### Search over shear strain between [110] and [001] for a target minimum direct gap of MgSe (rock salt)

The aim was to find the shear strain between [110] and [001] at which the minimum direct gap of MgSe (rock salt) reached 3.599 eV, within 0.020 eV. This was determined by calculations with mBJ in VASP 6.6.1. The atomic positions and cell shapes were taken from an earlier relaxation with PBEsol. Only the settings 0, +1.8, +3.6 and +5.4 % were accessible to the calculations.

Starting at 0 %, the calculation gave a value of 3.806 eV. Because the opening run sat at an extreme of the range and its result exceeded the target, the search continued from the one side left open. Setting +1.8 % was tried next and yielded 3.714 eV. From a linear estimate based on the last two runs, the target was expected at about +4.0 %. The next run, at +3.6 %, gave 3.612 eV. The value was within the tolerance, so the search concluded after three runs.